I tried to determine the share of Nb replaced by Ta at which NbCrN2 (P3m1) reaches a density of 6.9 g/cm³, allowing a deviation of 0.2 g/cm³. All runs were done with r2SCAN in VASP. Runs were possible only at 0, 33.3, 66.7 and 100 %, so I had to choose from these values.

The first calculation was at 100 %, and the result was 9.1 g/cm³.

Since I had started at one end of the range and the result was too high, I could only move in one direction. I chose 33.3 % next, and it gave 7.0 g/cm³. Because this result is within the tolerance of the target, I did not need any further runs.